Target: a mean nearest-neighbour distance of 1.9723 Å (tolerance 0.0100 Å) among 12 crystals of space group R3m that contain oxygen. I run PBEsol in VASP on one candidate after another. Known mean atomic mass of each candidate:

| candidate | mean atomic mass (u) |
|---|---|
| Ti3ZnCdO8 | 35 |
| LiMg2Cd3O8 | 37 |
| Zn3Cd2O5 | 50 |
| KSiAsO | 40 |
| MgAlGa3CdO8 | 36 |
| YCuSeO | 62 |
| LiNO3 | 14 |
| LiSbSeO | 56 |
| Mg3ScGaO6 | 26 |
| GaInCdO4 | 52 |
| AlInCdO4 | 45 |
| AlInCu3O6 | 39 |

Among crystals of space group R3m that contain oxygen, a higher mean atomic mass has mostly gone with a larger mean nearest-neighbour distance in earlier results, so I let the mean atomic mass guide my choice.

Run 1 is Zn3Cd2O5, giving 2.0215 Å.

Too high. I switch to a lower mean atomic mass, choosing AlInCdO4 at 45 u: 1.9973 Å.

Drawing a straight line through the last two points, I expect the target near a mean atomic mass of 40 u. I take KSiAsO (40 u) and get 2.0374 Å.

For KSiAsO the value went the wrong way despite its mean atomic mass, so the rule of thumb does not hold every time. The search continues. Since the value is too high, I pick MgAlGa3CdO8, whose mean atomic mass is lower at 36 u. Result: 1.9706 Å.

This crystal meets the target of 1.9723 Å, and the search is over.